Among 12 crystals that contain oxygen, a crystal with a band gap of 0.96 eV, within 0.20 eV, was sought. Candidates were calculated one after another using revPBE+D3(BJ) in CP2K. The following values of mean nearest-neighbour distance, one per candidate, came from earlier calculations.

```
candidate,structure,mean nearest-neighbour distance (Å)
ZnIn2O4,spinel,2.09
Li2AlGaO4,C2/m,1.97
Ba2CaPbO,P4/mmm,2.83
Ca12Bi2Sb3PO3,Fmm2,2.63
MgSiO3,C2/m,1.71
Cd2As2O7,C2/m,1.81
Zn3Sb2O8,P2_1/c,1.96
Mg5Zn2O7,I4/mmm,2.11
CaO,rock salt,2.40
SrHg2SnO5,P3m1,2.31
SnPbO2,P4/nmm,2.30
Ge3SnO8,C222,1.93
```

In earlier results for crystals that contain oxygen, a smaller band gap was mostly found where the mean nearest-neighbour distance was larger. This trend guided the search.

1. The first calculation, for ZnIn2O4, gave 1.25 eV.
2. Since the last result exceeded the target, Mg5Zn2O7 was tried next, as its mean nearest-neighbour distance of 2.11 Å was larger. It gave 2.48 eV.
3. Contrary to the rule of thumb, Mg5Zn2O7 moved the result away from the target. This showed that mean nearest-neighbour distance alone did not decide the outcome, and the search went on. Being too high, the value called for a crystal with a larger mean nearest-neighbour distance. CaO, at 2.40 Å, was chosen and gave 3.76 eV.
4. With CaO, the value went the wrong way despite the rule of thumb, so mean nearest-neighbour distance was not the only factor. The search was continued. To bring the value down toward the target, Ba2CaPbO was taken next for its larger mean nearest-neighbour distance of 2.83 Å. The result was 0.00 eV.
5. The last two results, joined by a straight line, suggested a mean nearest-neighbour distance of about 2.72 Å. The next run was therefore for Ca12Bi2Sb3PO3, at 2.63 Å, and gave 0.92 eV.

The tolerance was met with this crystal, and the search ended.